**The pressure needed for a given volume per atom of AlCuF4 (P-43m)**

The question here is at which pressure the volume per atom of AlCuF4 (P-43m) reaches 11.97 Å³, within 0.04 Å³. Calculations with LDA in CP2K 2026.2 answer it. One thing to be aware of is that the setting cannot be varied freely. Runs are possible at 0, 2, 4 and 6 GPa and at no other values.

The first run, at 0 GPa, gives 12.78 Å³. The current result is too high, and pressure lowers the volume per atom. Putting those two together, the next setting to try was 2 GPa. It gave 12.47 Å³.

From the last two runs, a linear estimate gives about 5.2 GPa. Taking the nearest available setting, 6 GPa, the result is 11.96 Å³. This is close enough to the target of 11.97 Å³, and the search ends after three runs.